Calculations with HSE06@PBE in GPAW 26.7.0 are used to find out which strain along [100] under uniaxial stress brings the minimum direct gap of HfO2 (P2_1/c) to 5.902 eV, to within 0.010 eV. Before these calculations, the crystal structures were relaxed with PBE, which is another method. It should be kept in mind that runs are possible only at -3, -1.5, 0, +1.5 and +3 %.

The search starts at 0 %, where the result is 5.854 eV. This is lower than the target. To see which direction helps, a second run is made at −3 %, with a result of 5.961 eV. A linear estimate from the last two runs gives about −1.3 %. The next run is therefore made at −1.5 %, the nearest available setting, and gives 5.901 eV. The result is within the tolerance, so the search is complete after three runs.